In this example we ask at which pressure the density of Cd2HgI3Br3 (I-4m2) reaches 6.06 g/cm³, within 0.02 g/cm³. We answer the question with calculations using PBE+D3(BJ) in VASP. Only the settings 0, 0.5, 1 and 2 GPa are available for the calculations.

To begin with, we try 0 GPa, and the result is 5.78 g/cm³.
Our result is too low, and we use what is known to decide the next step. As pressure raises the density, the appropriate setting is 1 GPa. With it we obtain 6.06 g/cm³.
This is within the tolerance of the target, so the search ends here after two runs.